Problem: find the pressure for which the mean nearest-neighbour distance of AlB5P6 (Amm2) is 1.865 Å, within 0.001 Å. Method: calculations with LDA, carried out in CP2K. We are restricted to runs at 0, 1.5, 3 and 6 GPa.

A first run is made at 0 GPa, and it gives 1.871 Å.

The value so far is too high. Since pressure usually brings the atoms closer together, the next setting to try is 1.5 GPa, which gives 1.866 Å.

Since this value lies within the tolerance, no further run is needed.